### Search among films that contain niobium for a target work function

A search was made among 11 films that contain niobium for a work function of 3.39 eV, within 0.05 eV, with each candidate calculated in turn using PBE in Quantum ESPRESSO. Values of the mean nearest-neighbour distance for each candidate were available from earlier calculations and are listed in the following table.

| candidate | crystal structure | film | mean nearest-neighbour distance (Å) |
|---|---|---|---|
| TaNb2Mo(010) | – | 9 Å, Ta at the surface | 2.78 |
| Nb2AlC(11-20) | P6_3/mmc | 7.8 Å | 2.29 |
| Nb6C5(110) | C2/m | 4.5 Å | 2.08 |
| TiNbCN(11-20) | R3m | 4.6 Å | 2.09 |
| TaNbN2(10-10) | P-3m1 | 10.1 Å | 2.11 |
| YNbSi4(010) | Amm2 | 5.5 Å | 2.57 |
| NbMnP2(10-10) | P-3m1 | 5.7 Å | 2.39 |
| TiNb(110) | – | 9 Å, Ti at the surface | 2.73 |
| Ti2Nb5(110) | C2/m | 13.5 Å | 2.72 |
| Nb2C(11-20) | CdI2 type | 6.3 Å | 2.11 |
| Nb2AsP(010) | Pc | 9.6 Å | 2.52 |

Among films that contain niobium, a larger mean nearest-neighbour distance had been found mostly to go with a larger work function in earlier results. The search made use of this trend.

The search began with TiNb(110), which gave a work function of 3.95 eV.

As the value exceeded the target, the next candidate was NbMnP2(10-10), whose mean nearest-neighbour distance was smaller at 2.39 Å. The result was 4.89 eV.

For NbMnP2(10-10), the result moved in the wrong direction, so the mean nearest-neighbour distance alone did not determine the outcome. To lower the result, a candidate with a smaller mean nearest-neighbour distance was selected, namely Nb6C5(110) (2.08 Å). It gave 3.38 eV.

This result identified the crystal that had been sought, after three runs.